The task: find, among 11 films that contain silicon, a crystal whose work function is 4.68 eV within 0.02 eV. We run PBEsol in VASP, one candidate at a time.

We already have the mean nearest-neighbour distance for all candidates from earlier calculations. Here they are.

```
candidate         crystal structure                    film  mean nearest-neighbour distance (Å)
VSiC2(11-20)                    R3m                   7.7 Å                                 1.85
TiTaSi2Ge2(110)                F222                   8.5 Å                                 2.54
ZrSi2(001)                     Cmcm                   5.5 Å                                 2.53
CrSi2(0001)                  P6_222                  10.5 Å                                 2.39
TiNiSi4(101)                 P4/mmm                   9.5 Å                                 2.36
SiSn(11-20)               NiAs type                   5.7 Å                                 2.72
OsSi(001)                     P2_13                   7.1 Å                                 2.39
Cu3Si(100)                        –  7 Å, Cu at the surface                                 2.42
Ni2Pd3PtSi3(010)               Amm2                  21.2 Å                                 2.35
TiNbSi4(010)                   Amm2                   7.0 Å                                 2.47
TaWSi4(100)                    Cmmm                   6.9 Å                                 2.57
```

Earlier results for films that contain silicon show that those with a larger mean nearest-neighbour distance mostly have a smaller work function. We use this to choose the next candidate.

Starting with SiSn(11-20), we get 4.46 eV. The result falls short, so we pick TiTaSi2Ge2(110), whose mean nearest-neighbour distance is smaller at 2.54 Å. We get 4.26 eV. TiTaSi2Ge2(110) broke the pattern and moved away from the target. Mean nearest-neighbour distance is only a guide, and we continue the search. Since that is too low, we choose TiNiSi4(101), with a smaller mean nearest-neighbour distance of 2.36 Å, and obtain 5.02 eV. A linear estimate through the last two points suggests a mean nearest-neighbour distance near 2.44 Å. Cu3Si(100), with 2.42 Å, is the nearest candidate left, and it gives 4.68 eV. The search stops with this crystal, since it is the one we were looking for.